**Search among films that contain gallium for a target ionisation energy**

Which of 9 films that contain gallium has an ionisation energy of 5.31 eV, within 0.02 eV? I calculated the ionisation energy with PBE in GPAW 26.7.0, one candidate at a time.

The table below lists the band gap of each candidate, taken from earlier calculations.

```
candidate	crystal structure	film	band gap (eV)
Ga2SbAs(11-20)	P3m1	10.6 Å	0.7
Ga4TeSe5(010)	–	12 Å, Te at the surface	1.2
Al3Ga2Sb2As3(010)	Cm	4.2 Å	1.6
GaB2As3(100)	Imm2	7.2 Å	0.5
GaInP2(11-20)	P3m1	4.0 Å	2.0
AlGaAsN(11-20)	R3m	7.2 Å	0.4
Li5Ga5Te8Se2(11-20)	–	11 Å, Se at the surface	0.7
AlGa2Sb3(11-20)	P3m1	4.4 Å	1.1
Ga2BiAs(11-20)	P3m1	6.5 Å	0.3
```

For films that contain gallium, earlier results indicate that a larger band gap mostly goes with a higher ionisation energy, and I chose the candidates with this in mind.

For the first candidate, AlGa2Sb3(11-20), the ionisation energy is 4.94 eV. That is too low, so I turned next to a crystal with a larger band gap: GaInP2(11-20), whose band gap is 2.0 eV. It gives 5.55 eV. A straight line through the last two results puts the target at a band gap of about 1.6 eV. Of the remaining candidates, Al3Ga2Sb2As3(010) comes closest (1.6 eV), and it gives 5.30 eV. So this is the crystal that the search was meant to find, reached after three runs.